# Finding the right share of Lu replaced by Ti for a chosen density of states near the Fermi level in LuH2 (fluorite)

We look for the share of Lu replaced by Ti that gives LuH2 (fluorite) a density of states near the Fermi level of 0.359 states/eV per atom, within 0.020 states/eV per atom. Each run is a PBEsol calculation in VASP. Runs were possible at a fixed set of settings only. These were 25, 50, 75 and 100 %.

We start at 100 %. The result is 0.445 states/eV per atom. A value that is too high at an end of the range leaves just one direction to go. So the search moves to 75 %. This run gives 0.413 states/eV per atom. Fitting a straight line to the last two runs gives about 33 %. So the next run is at 25 %. It gives 0.222 states/eV per atom. A linear estimate puts the target at roughly 61 %. We try 50 %, the nearest setting, and get 0.300 states/eV per atom. Between 50 % and 75 % there are no other settings to try. Their results fall on either side of 0.359 states/eV per atom, but neither is close enough. The nearer one is 75 %, which gives 0.413 states/eV per atom. A straight line between the two results crosses the target at about 63 %.